The task: find one of 11 crystals of three elements whose Debye temperature is 221.3 K, within 20.0 K. We calculate candidates one by one with LDA in GPAW. The table below shows the volume per atom for each candidate, taken from earlier calculations.

```
candidate,structure,volume per atom (Å³)
AlBP2,R3m,15.5
Na3BiSe4,I-43m,24.3
LaPd2Pb,P4/mmm,20.9
NaAuSe,P6_3/mmc,21.5
TiCoBi,half-Heusler,17.0
BaLiBi,P6_3/mmc,31.2
LiAgS,Cmcm,17.3
Al4AsP3,Pmm2,20.6
TiInCu2,Heusler,14.1
Ca3PN,Pm-3m,19.7
Y3C2Br,P-3m1,18.3
```

We draw on earlier results for crystals of three elements. In these, a larger volume per atom mostly means a lower Debye temperature. That steers the choice. TiInCu2 goes first. It gives 354.2 K. We need a lower value, so we move to a larger volume per atom. TiCoBi has 17.0 Å³ and gives 324.1 K. Above the target. Next comes Ca3PN, with a larger volume per atom of 19.7 Å³. It gives 563.8 K. Here the guide does not hold. Ca3PN moves away from the target, so the volume per atom is not the whole story. We go on. We need a lower value, so we move to a larger volume per atom. BaLiBi has 31.2 Å³ and gives 207.7 K. This crystal fits the target of 221.3 K. We end the search here.